**Searching over the strain along the line at right angles to a shortest lattice vector under uniaxial stress for a target band gap in WMoSeS3 (single layer)**

In this example we ask at which strain along the line at right angles to a shortest lattice vector under uniaxial stress the band gap of WMoSeS3 (single layer) reaches 1.681 eV, within 0.010 eV. We answer the question with calculations using LDA in GPAW 26.7.0. All structures had been relaxed beforehand, using r2SCAN. Only the settings -1.6, -0.8, 0, +0.8 and +1.6 % are available for the calculations.

To begin with, we try 0 %, and the result is 1.637 eV.
We are below the target, and from one result we cannot yet tell the direction. We therefore calculate at −0.8 % as well, with the result 1.683 eV.
This is within the tolerance of the target, so the search ends here after two runs.
Interpolation between the runs places the exact value of 1.681 eV at about −0.765 %.